The lattice parameter c of GeSb2Te2Se2 (I-4m2) is to be brought to 11.16 Å, within 0.02 Å, by choosing the pressure. MACE-MPA-0 calculations in MACE are used. Calculations are available only at 0, 1, 2 and 4 GPa.

At 0 GPa, the first result is 11.26 Å. The result so far was too high. Since pressure usually shortens the lattice parameters, the next run used 1 GPa. It gave 11.17 Å. This is within the tolerance, and the search ended.